We search 13 crystals that contain scandium for a maximum zone-centre phonon frequency without LO shift of 273.2 cm⁻¹, allowing 20.0 cm⁻¹. The candidates are calculated one after another with r2SCAN, using VASP 6.6.1. From earlier calculations we know the volume per atom of each candidate. These values are collected below.

```
candidate      structure  volume per atom (Å³)
Sc3GaN4            P-6m2                  12.9
ScP            rock salt                  18.9
ScNbO4              P2/c                  11.7
ScAl2GaN4           P3m1                  11.6
ScIn3N4             P3m1                  15.3
MgScGaO4             R3m                  11.3
Sc4AlN5             I4/m                  10.9
ScPtSb      half-Heusler                  21.4
ScInPt2          Heusler                  17.6
Sc3C2Br            P-3m1                  15.9
ScCo3B2           P6/mmm                  10.0
YSc2N3            I4/mmm                  12.6
Sc2Ga3InN6         P-3m1                  10.6
```

For crystals that contain scandium, earlier results show that volume per atom and maximum zone-centre phonon frequency without LO shift mostly move in opposite directions: a larger volume per atom usually means a lower maximum zone-centre phonon frequency without LO shift. The choice follows from this. First, MgScGaO4 is calculated. The result is 684.9 cm⁻¹. Since the value is too high, we choose ScPtSb, whose volume per atom is larger, at 21.4 Å³. Its result is 229.9 cm⁻¹. A linear estimate based on the last two results points to a volume per atom of about 20.4 Å³. We take ScP, whose volume per atom of 18.9 Å³ is closest among those left, and get 304.9 cm⁻¹. To summarize the outcome: the wanted crystal should have a volume per atom between 18.9 Å³ and 21.4 Å³, judging by the results and by the rule used throughout. None of the untried candidates lies there, so the search stops without a match. For reference, the closest value is 304.9 cm⁻¹, found for ScP.